Finding the biaxial strain in the (001) plane that gives Zr4HfO10 (I4/mmm) a chosen band gap

Using SIESTA with PBE, we search for the biaxial strain in the (001) plane at which the band gap of Zr4HfO10 (I4/mmm) equals 3.21 eV to within 0.01 eV. The crystal structures were not relaxed with the same method. That step had already been done with PBEsol. We are restricted here to a fixed set of settings, namely -2.25, -1.5, -0.75 and 0 %.

We begin at -0.75 %, which gives 3.29 eV. The result exceeds the target, and we do not yet know which way to go. So we try -1.5 %, where the value is 3.21 eV. That lies close enough to the target of 3.21 eV, and the search is complete after two runs.